For Sb2TeS2 (I4/mmm) we are looking for the pressure that gives a lattice parameter a of 4.443 Å, with a tolerance of 0.008 Å. The calculations use r2SCAN in VASP. The settings we can run are 0, 2, 4 and 8 GPa, and those are the only ones available to us.

First we try 0 GPa. The result is 4.503 Å.

Here the physics tells us where to go: pressure usually shortens the lattice parameters. Our value is too high, so we step to 2 GPa and get 4.460 Å.

The direction was right, the step was too small. So we continue to 8 GPa and get 4.357 Å.

With the target between the results at 2 GPa and 8 GPa, the natural next step is 4 GPa, which gives 4.422 Å.

No setting hits the target here. The neighbours 2 GPa and 4 GPa bracket 4.443 Å, yet both miss by more than the tolerance. The nearest result comes from 2 GPa, at 4.460 Å, and a straight line between the two puts the crossing near 2.9 GPa.